### Matching an elastic constant C44 within crystals that contain titanium

Among 13 crystals that contain titanium, one with an elastic constant C44 of 116.79 GPa (tolerance 5.00 GPa) is wanted. Candidates are calculated singly with PET-OMat-S in UPET 0.3.1.

Earlier calculations give the following values of formation energy for the candidates.

```
candidate,structure,formation energy (eV/atom)
TiAl2Ag,R3m,-0.070
TiCu2Ag,I-4m2,0.045
Ti2Al3Co3,R3m,0.027
SrTiBePb2,P4/nmm,-0.017
TiCdBi2,R-3m,0.085
TiNiPtRu,P4mm,-0.312
TiCrC2,P4/mmm,-0.329
TiVIrMo,F-43m,-0.525
Ti3Nb2MoN6,P4/mmm,-1.211
CaTiB4C4,P4/m,-0.240
TiTaCo3Ru3,P4mm,-0.195
HfTi2N3,I4/mmm,-1.783
TiTa2Si2,P4/mbm,-0.668
```

Previous results for crystals that contain titanium show formation energy and elastic constant C44 moving in opposite directions in most cases, with a higher formation energy usually paired with a lower elastic constant C44. This guides the selection.

First, Ti2Al3Co3 is calculated, giving an elastic constant C44 of 15.34 GPa.

The result is below the target. We move to a lower formation energy and try Ti3Nb2MoN6 (-1.211 eV/atom), which gives 19.25 GPa.

Too low. The next candidate, HfTi2N3, has a lower formation energy of -1.783 eV/atom and gives 115.95 GPa.

It is the crystal that was looked for, found after three runs.